The task: find one of 14 crystals of three elements whose refractive index is 2.53, within 0.06. We calculate candidates one by one with PBE in Quantum ESPRESSO 7.5. Before these calculations we relax all structures with PBEsol. We already know the band gap of every candidate from earlier calculations. Here they are.

```
candidate,structure,band gap (eV)
Al5AsP4,I-4,1.55
Mg2ZnO3,P-3m1,3.17
AlPO4,I-4,5.77
K2HF,P4/mmm,4.10
SrNb2O6,P4/mmm,1.57
TiNF,half-Heusler,1.62
Sc2InN3,P-3m1,1.04
CsRb3H4,Pm-3m,2.45
Cs2IBr,Heusler,4.29
ZrGeO4,Cmmm,1.46
Sr2TeS,P4/mmm,1.82
Na2TiCl6,Fm-3m,1.98
K2PtCl6,Fm-3m,1.75
BaTiO3,Amm2,2.19
```

The choice follows a trend from earlier results for crystals of three elements: a larger band gap mostly comes with a lower refractive index.

The search begins with K2PtCl6, at a refractive index of 1.84. We need a higher value, so we move to a smaller band gap. ZrGeO4 has 1.46 eV and gives 2.21. The linear estimate gives a band gap of about 1.21 eV. Of the crystals left, Sc2InN3 lies nearest, at 1.04 eV. We get 3.06. The search ends here without a match. The results so far and the search rule place the wanted band gap between 1.04 eV and 1.46 eV. No untried candidate falls in that range. The closest result is that of ZrGeO4, with 2.21.